## Which of the crystals that contain barium meets a maximum zone-centre phonon frequency without LO shift target

Of 12 crystals that contain barium, which reaches a maximum zone-centre phonon frequency without LO shift of 305.1 cm⁻¹ (tolerance 20.0 cm⁻¹)? Each candidate is calculated in turn with PBEsol in the unnamed plane-wave code.

Bulk modulus of each candidate, from earlier calculations:

```
candidate,structure,bulk modulus (GPa)
Ba2TiSiO6,Fm-3m,192.53
Ba2Ag2BiP,P-6m2,47.02
BaSrMg4Sb4,P2/m,40.06
Ba4SrO5,I4/m,78.99
BaCuGe3,I4mm,69.80
Ba3MoO6,C2/m,98.33
Ba2TiPbO6,Amm2,111.43
Ba2SrF6,P-3m1,64.49
Ba2SnPbO6,P4/mmm,128.13
BaGa2,P4/nmm,30.22
Ba2AlOsS6,Fm-3m,84.24
BaZr2SnO6,Pmm2,134.19
```

Guide for the search: in crystals that contain barium, earlier results pair a higher bulk modulus mostly with a higher maximum zone-centre phonon frequency without LO shift. The first candidate, BaCuGe3, gives 206.2 cm⁻¹. A higher bulk modulus should raise the result. Candidate Ba2AlOsS6 (84.24 GPa) gives 446.1 cm⁻¹. The last two results, joined by a straight line, place the target near a bulk modulus of 75.75 GPa. Of the remaining candidates, Ba4SrO5 (78.99 GPa) is closest. Result 301.4 cm⁻¹. The target was 305.1 cm⁻¹, and this crystal meets it. Search stopped after three runs.